Problem: find the share of Sn replaced by Pb for which the formation energy of FeSn2 (I4/mcm) is 0.3306 eV/atom, within 0.0200 eV/atom. Method: calculations with SevenNet-l3i5, carried out in SevenNet 0.13.0. The available settings are 0, 25, 50, 75 and 100 %, and no other values can be run.

The search begins with a run at 0 %, which gives 0.0160 eV/atom.

Next comes 25 %, which gives 0.1185 eV/atom. It is chosen because the first run, made at the extreme setting, gave a value that was too low, so only settings on the opposite side are left to try.

From a straight line through the two latest points, the target should be near 77 %. At 75 %, the nearest possible setting, we get 0.2667 eV/atom.

The linear estimate from the last two runs is about 97 %. The closest setting we can use is 100 %, and there the result is 0.3285 eV/atom.

That result is close enough to 0.3306 eV/atom, and the search stops after four runs.